# Finding the biaxial strain in the (001) plane that gives Au2Pb (cubic Laves) a target volume per atom

The task is to find the biaxial strain in the (001) plane at which Au2Pb (cubic Laves) has a volume per atom of 21.08 Å³, to within 0.02 Å³. The calculations use EAM in LAMMPS 22 Jul 2025. Only -1.6, -0.8, 0, +0.8 and +1.6 % can be chosen as settings for a run.

We start at +1.6 % and obtain 21.30 Å³. The value so far is too high. Since stretching a crystal usually gives it more volume, the next run uses +0.8 %, which gives 21.19 Å³. A straight line through the last two runs reaches the target at about 0.00 %. The nearest setting available is 0 %, and it gives 21.09 Å³. This is close enough to 21.08 Å³, so the search is complete after three runs.